Choosing the biaxial strain in the (10-10) plane that gives Ga3NO3 (P6_3/m) a wanted strain normal to the plane

Here the task is to find which biaxial strain in the (10-10) plane gives Ga3NO3 (P6_3/m) a strain normal to the plane of −1.3 %, within 0.2 %, and PBEsol calculations in VASP do the work. Now, runs can be done at -2.4, -1.2, +1.2 and +2.4 %, but not at any other setting.

We start at +2.4 %, which gives −2.5 %. The value so far is too low, and since a crystal that is stretched in a plane usually gets thinner across it, the next setting to try is −1.2 %, which gives 1.2 %. From the last two runs, a straight line suggests about +1.2 %. So +1.2 % is next, being the nearest we have, and it comes out at −1.2 %. That is within the tolerance of the target, so the search stops here.